A band gap to order: picking from crystals that contain indium

To find which of 12 crystals that contain indium reaches a band gap of 4.141 eV, to within 0.100 eV, the candidates go through r2SCAN calculations in VASP one at a time. The structures themselves come from an earlier relaxation with PBE. What is known in advance is the mean atomic mass of each candidate, given in the following table.

| candidate | structure | mean atomic mass (u) |
|---|---|---|
| In2Ni3S2 | R-3m | 67.12 |
| AlInO3 | R32 | 37.96 |
| Al2In2SbAs2P | Pm | 73.27 |
| InAuSn3 | Cc | 133.58 |
| ScGaInN3 | P-3m1 | 45.25 |
| ScInS3 | Cm | 51.19 |
| InAuO2 | P6_3/mmc | 85.95 |
| GaInSb2 | R3m | 107.02 |
| In2SbAs | Pmm2 | 106.58 |
| InGe4BiSb2Te10 | Pm | 118.55 |
| Ga4InSb4As | R3m | 95.57 |
| ScInSi2O7 | C2 | 29.81 |

A pattern from earlier results for crystals that contain indium helps here: those whose mean atomic mass is higher mostly have a band gap that is smaller.

We begin with InAuO2. Its band gap comes out as 0.155 eV. The result lies below the target. We move to a crystal with a lower mean atomic mass, ScInSi2O7 (29.81 u), and get 4.087 eV. That is close enough to the target to end the search, after two runs, with this crystal.